Among 9 crystals with the cubic perovskite structure that contain oxygen, the one with a density of 6.5 g/cm³, within 0.1 g/cm³, is sought. The density is calculated with r2SCAN+D3(BJ) in the unnamed code for one candidate at a time.

The candidates are listed below together with their mean atomic mass, which is known beforehand.

```
candidate  mean atomic mass (u)
RbWO3                        63
MgTiO3                       24
TaAgO3                       67
KWO3                         54
LiWO3                        48
NaWO3                        51
SrTiO3                       37
LiTaO3                       47
KTaO3                        54
```

For crystals with the cubic perovskite structure that contain oxygen, it is known from earlier results that a higher mean atomic mass is mostly accompanied by a higher density. This trend is used to select the next candidate. As the first candidate, MgTiO3 is calculated, and its density comes out as 3.6 g/cm³. A higher mean atomic mass is sought in the next candidate because the last result lies below the target. This leads to LiTaO3, with 47 u, which gives 6.5 g/cm³. The target is thereby met within the tolerance, and this crystal is taken as the one looked for.